### Finding the biaxial strain in the (0001) plane that gives Mg (hcp) a chosen density

Our target is a density of 1.692 g/cm³ for Mg (hcp), with a tolerance of 0.006 g/cm³. The setting we vary is the biaxial strain in the (0001) plane, and each run uses PBE in VASP. The available settings are -3, -1.5, 0, +1.5 and +3 %. Calculations at any other setting cannot be requested.

The first run, at 0 %, gives 1.763 g/cm³. The current value is too high. Since stretching a crystal usually lowers its density, the next setting has to lie on the side that corrects this, which is +1.5 %. It gives 1.721 g/cm³. From a straight line through the last two points, the target should lie near +2.5 %. The nearest setting we can use is +3 %, and it gives 1.695 g/cm³. That is close enough to 1.692 g/cm³ to fall within the tolerance, and the search stops after three runs.